Crystals that contain tellurium: locating a target Debye temperature

Among 13 crystals that contain tellurium, the one sought has a Debye temperature of 198.8 K, allowing 8.0 K. Its Debye temperature is obtained candidate by candidate with MACE-MPA-0 in MACE.

Earlier calculations give the mean nearest-neighbour distance of each candidate, as listed below.

\begin{tabular}{lrr}
\hline
candidate & structure & mean nearest-neighbour distance (Å) \\
\hline
Cs2K3AgTeO2 & P-4m2 & 2.68 \\
ZnPbTe2 & R-3m & 3.01 \\
CdTe & P3\_121 & 2.90 \\
Zn2CdHg2Te5 & Imm2 & 2.75 \\
CdTe & zinc blende & 2.88 \\
Sc3Zr3FeTe2 & Amm2 & 2.83 \\
AgTe2Se & I4/mmm & 2.94 \\
WMoTe2O12 & P4/mmm & 1.92 \\
Zn4Te2SeS & R3m & 2.51 \\
Cs2K3NaTeO2 & P-4m2 & 2.72 \\
Ge3TeSeS & Cm & 2.58 \\
TiSbTe2Se2 & Pm & 2.68 \\
Y2TeO6 & R-3 & 2.00 \\
\hline
\end{tabular}

Within crystals that contain tellurium, earlier results link a larger mean nearest-neighbour distance to a lower Debye temperature in most cases, which guides the choice of candidates.

A first calculation, for CdTe (zinc blende), yields 148.4 K. Since the result falls short of the target, Zn2CdHg2Te5 follows, its mean nearest-neighbour distance being smaller at 2.75 Å. The result is 161.4 K. Joining the two latest results by a straight line points to a mean nearest-neighbour distance of roughly 2.38 Å. Zn4Te2SeS, with 2.51 Å, is nearest among those left and yields 228.3 K. The last two points, taken on a straight line, suggest a mean nearest-neighbour distance of about 2.62 Å. The best remaining match is Ge3TeSeS, with 2.58 Å, and its result is 203.4 K. The search ends here, since this crystal meets the target of 198.8 K.